Dependence of the in-plane stress of Sr2Si (Pnma) on biaxial strain in the (010) plane

For Sr2Si (Pnma), the aim is an in-plane stress of -0.786 GPa within 0.080 GPa, reached by varying the biaxial strain in the (010) plane. The runs use PBE in GPAW. Calculations are available only at the settings -1.5, -0.75, +0.75 and +1.5 %.

At +1.5 %, the initial run gives 0.760 GPa. It is known that more stretching needs more tensile stress. As the result so far is too high, the search moves to +0.75 %, where the value is 0.385 GPa. A linear estimate from the last two results places the target near -1.59 %. The closest setting available, -1.5 %, yields -0.795 GPa. The target of -0.786 GPa is thereby met within the tolerance, and the search ends after three runs.